**A search over crystals that contain aluminium for a given minimum direct gap**

The task is to pick out, from 12 crystals that contain aluminium, a crystal whose minimum direct gap is 1.217 eV within 0.200 eV. Each candidate is calculated in turn with SCAN, using VASP 6.6.1. These values were computed on structures that had already been relaxed with PBEsol.

Below, each candidate is listed with its mean atomic mass, which was known beforehand.

| candidate | mean atomic mass (u) |
|---|---|
| InAlSb2 (P-4m2) | 96.33 |
| AlCoO3 (R-3) | 26.78 |
| LaAlO3 (R-3c) | 42.78 |
| Al2GaIn3P6 (P3m1) | 54.50 |
| AlBPN (R3m) | 20.69 |
| NbAlO4 (P-4m2) | 30.65 |
| AlGa5P6 (P31m) | 46.79 |
| ScAlMgO4 (R3m) | 22.89 |
| AlGa2InAs4 (Pm) | 72.62 |
| AlIn3As2P2 (Cm) | 72.90 |
| Al3InCd2O8 (Cm) | 39.18 |
| Al2In4SbP5 (Pm) | 65.82 |

Among crystals that contain aluminium, a higher mean atomic mass has mostly gone with a smaller minimum direct gap in earlier results. That helped decide which candidate to try.

1. The first calculation, for Al2In4SbP5, gave 0.600 eV.
2. The value is too low, so the next choice was Al2GaIn3P6, whose mean atomic mass is lower at 54.50 u. It came out at 1.141 eV.

That matches the target of 1.217 eV within the tolerance, so this is the crystal I was looking for. It took two runs to find it.